Finding the pressure that gives Sr3ZrTi2O9 (P4/mmm) a chosen density

The question is at which pressure the density of Sr3ZrTi2O9 (P4/mmm) reaches 5.136 g/cm³, within 0.010 g/cm³. We answer it with rigid-ion Morse calculations in LAMMPS 22 Jul 2025. Keep in mind that calculations are possible at 0, 2, 4 and 8 GPa and at no other settings.

We begin with 0 GPa, which yields 5.081 g/cm³. Known from physics: pressure raises the density. With the current value too low, the search moves to 2 GPa and obtains 5.138 g/cm³. That is close enough to the target, and no further run is needed.